The task is to find the pressure that gives NbWO5 (I4mm) a lattice parameter c of 9.12 Å within 0.02 Å. Each run is a PBEsol calculation in VASP. Only 0, 1.5, 3, 4.5 and 6 GPa are available as settings for the runs.

I started at 0 GPa, which gives 9.33 Å. So far the value is too high. The next setting follows from the fact that pressure usually shortens the lattice parameters, which points to 1.5 GPa. Its result is 9.25 Å. From the last two runs, a linear estimate lands at about 3.9 GPa. At 4.5 GPa, the closest setting available, the result is 9.09 Å. The results at 1.5 GPa and 4.5 GPa fall on either side of the target, so 3 GPa was chosen between them. It gives 9.17 Å. The target of 9.12 Å lies between the results for the neighbouring settings 3 GPa and 4.5 GPa, but neither is within the tolerance. The closer one is 4.5 GPa, at 9.09 Å. A straight line between the two results reaches the target at about 3.9 GPa.

All runs mentioned so far are collected below in the order they were run.

| pressure (GPa) | c (Å) |
|---|---|
| 0 | 9.33 |
| 1.5 | 9.25 |
| 4.5 | 9.09 |
| 3 | 9.17 |